Picking a crystal by maximum zone-centre phonon frequency without LO shift among crystals of three elements

We search 12 crystals of three elements for a maximum zone-centre phonon frequency without LO shift of 188 cm⁻¹, within 30 cm⁻¹, using PBEsol calculations in VASP 6.6.1, one candidate after another. Known from earlier calculations, the volume per atom of each candidate is given in the following table.

| candidate | structure | volume per atom (Å³) |
|---|---|---|
| Zn3BeS4 | P-43m | 17.9 |
| GaBN2 | P-4m2 | 8.4 |
| MgCd3O4 | P-4m2 | 15.1 |
| Au3BrCl2 | I4/mmm | 21.4 |
| LiBiO3 | R-3c | 12.0 |
| NbCoPb | half-Heusler | 17.8 |
| HfSiO4 | Pmmm | 10.3 |
| ZnSiP2 | I-42d | 18.7 |
| MoSiN2 | P4/mmm | 9.7 |
| ZrTi2C3 | I4/mmm | 11.0 |
| Sc4AlN5 | C2/m | 10.7 |
| VInC2 | P6_3mc | 13.6 |

For crystals of three elements, the volume per atom and the maximum zone-centre phonon frequency without LO shift mostly move in opposite directions in earlier results, with a larger volume per atom going with a lower maximum zone-centre phonon frequency without LO shift. The choice below follows this. Starting with VInC2, the result is 878 cm⁻¹. The result is too high, so the search moves to a larger volume per atom. For Au3BrCl2, with 21.4 Å³, the value is 199 cm⁻¹. This crystal matches the target of 188 cm⁻¹ within the tolerance, so it is the one we were looking for.